## Choosing from point defects in crystals that contain gallium on the basis of change in volume per atom

Among 9 point defects in crystals that contain gallium, one is sought whose change in volume per atom lies within 0.1 % of 2.1 %. The change in volume per atom is obtained candidate by candidate from PET-MAD-S 1.6+D3(BJ) calculations in UPET.

The distance to the site's neighbours of each candidate is known from earlier calculations and is listed below.

| candidate | crystal structure | defect | mean distance to neighbours (Å) |
|---|---|---|---|
| Ga2AsP | Pm | Si-doped, cell of 24 atoms | 2.353 |
| GaInS2 | R3m | 25% Sb | 2.678 |
| LiGaTe2 | R3m | 14.3% Hg | 2.831 |
| Ga2In5N7 | R3m | 6.67% Ge | 1.897 |
| GaBP2 | R3m | Cd-doped, cell of 28 atoms | 2.390 |
| Ga5InAs3P3 | Cm | 11.1% S | 2.493 |
| Ga3InSe3S | P3m1 | 16.7% Hg | 2.669 |
| GaInCu2Se4 | I-4 | Sn-doped, cell of 32 atoms | 2.606 |
| Ga3AgAs2Se2 | P-4m2 | Al-doped, cell of 32 atoms | 2.426 |

Earlier results for point defects in crystals that contain gallium show that those with a larger distance to the site's neighbours mostly have a larger change in volume per atom. This guides the choice of candidate.

Starting with Ga3InSe3S with 16.7% Hg, one obtains 0.9 %.

The result falls short of the target. The next candidate is therefore LiGaTe2 with 14.3% Hg, whose distance to the site's neighbours is larger at 2.831 Å, and it yields 2.1 %.

The result falls within the tolerance of the target, so this is the crystal being sought.